## YNiBi (half-Heusler) with the share of Y replaced by Sc varied to match a required transverse speed of sound

The exercise asked at which share of Y replaced by Sc the transverse speed of sound of YNiBi (half-Heusler) reached 2.497 km/s, within 0.007 km/s. Calculations with PBEsol in VASP were used to answer it. The available settings were 0, 25, 50, 75 and 100 %, and no calculations were made between or beyond them.

We began at 50 % and obtained 2.519 km/s.

Too high, but one run alone did not reveal which way to move. A run at 100 % followed and gave 2.604 km/s.

That step moved away from the target, so we turned to 25 %, on the other side, and obtained 2.493 km/s.

This fell within the tolerance, so the search was complete after three runs.